Locating a target formation energy among crystals that contain gallium

The search is for a crystal among 10 crystals that contain gallium whose formation energy is -0.26 eV/atom, within 0.06 eV/atom. Candidates are calculated one at a time with PBE in ABINIT.

The candidates and their known mean atomic masses are as follows.

\begin{tabular}{lrr}
\hline
candidate & structure & mean atomic mass (u) \\
\hline
AlGa4P5 & Imm2 & 46.1 \\
GaOs2P & P2\_1 & 120.3 \\
Al2GaP2N & I-4m2 & 33.3 \\
AlGaIn4As2P4 & Cm & 69.1 \\
Al2GaInN4 & Pmm2 & 36.8 \\
VGaSi2O8 & I-4m2 & 25.4 \\
Ga2In2AsN3 & Pm & 60.8 \\
ScAl2GaN4 & P-42m & 28.1 \\
BaCaAl7Ga & P2 & 43.6 \\
YSc6GaN8 & Pmm2 & 33.8 \\
\hline
\end{tabular}

Among crystals that contain gallium, a higher mean atomic mass has mostly gone together with a higher formation energy in earlier results, and the choice of candidates follows this trend. The search starts with GaOs2P, which gives -0.10 eV/atom. To bring the value down, a crystal with a lower mean atomic mass is needed. AlGaIn4As2P4, with 69.1 u, gives -0.30 eV/atom. With this result the search is complete after two runs, and this crystal is the one sought.